The task is to find the biaxial strain in the (0001) plane that gives SiSn3 (P3m1) a volume per atom of 30.9 Å³, to within 0.1 Å³. The runs use PBE+D3(BJ) in CP2K 2026.2. Calculations are available only at the following settings: -3, -2, -1 and 0 %.

The search begins at 0 %, with a result of 31.5 Å³.

The value so far is too high. Since stretching a crystal usually gives it more volume, the next run moves to -1 %, which gives 30.9 Å³. The search is complete, since the result now meets the target of 30.9 Å³ within the tolerance. It used two runs.